Among 12 crystals that contain potassium, I looked for one with a transverse speed of sound of 2.5 km/s to within 0.1 km/s. The calculations were done with PET-OMAD-S in UPET, one candidate at a time. The table below gives the known mean atomic mass of each candidate.

\begin{tabular}{lrr}
\hline
candidate & structure & mean atomic mass (u) \\
\hline
CsK3I4 & Pm-3m & 94.73 \\
KIn6Ag4 & P-6m2 & 105.41 \\
K2Bi4S7 & C2/c & 87.58 \\
K4SeS & P4/mmm & 44.57 \\
K4Cl3F & Pm-3m & 35.22 \\
K4Mg4SbP3 & I4mm & 39.02 \\
K4Ag2AsP & C2/m & 59.75 \\
K4Li4Se3S & I4mm & 37.76 \\
KLiSe & P4/nmm & 41.67 \\
K2NaInF6 & Fm-3m & 33.00 \\
KNaAg4S3 & Cm & 65.53 \\
K2PtCl4 & P4/mmm & 59.30 \\
\hline
\end{tabular}

What helps here is that, for crystals that contain potassium, earlier results show a higher mean atomic mass mostly going with a lower transverse speed of sound. I picked candidates on that basis.

The first candidate was CsK3I4, with a transverse speed of sound of 1.2 km/s. Too low, so the search moved to a lower mean atomic mass. The next candidate, K2NaInF6 with 33.00 u, gave 2.5 km/s. That matches the target of 2.5 km/s within the tolerance, so this is the crystal I was looking for. It took two runs to find it.